**On the biaxial strain in the (0001) plane at which SiGe3 (R3m) attains a set mean nearest-neighbour distance**

For SiGe3 (R3m), the biaxial strain in the (0001) plane is varied until the mean nearest-neighbour distance equals 2.388 Å within 0.001 Å. All runs use Tersoff in LAMMPS. Calculations are possible at -2.25, -1.5, -0.75 and 0 % and at no other setting.

The search begins at 0 %, which gives 2.412 Å. The value so far is too high. Since stretching a crystal usually moves its atoms apart, -0.75 % was run next. It gave 2.405 Å. The last two runs, joined by a straight line, point to about -2.57 %. At -2.25 %, the nearest available, 2.388 Å is obtained. The target of 2.388 Å is met within the tolerance. The search is complete after three runs.